The target is a mean nearest-neighbour distance of 2.131 Å for BaCuF4 (Cmc2_1), within 0.001 Å, and the setting to be found is the biaxial strain in the (001) plane. All runs use PBE in VASP. Calculations can be run only at the following settings: -1.5, 0, +1.5 and +3 %.

Starting at 0 %, the calculation gives 2.123 Å.

So far the result is too low. It is known that stretching a crystal usually moves its atoms apart, and this points to +3 % as the next setting. That run gives 2.131 Å. That is within the accepted range of the target, so the search finishes here.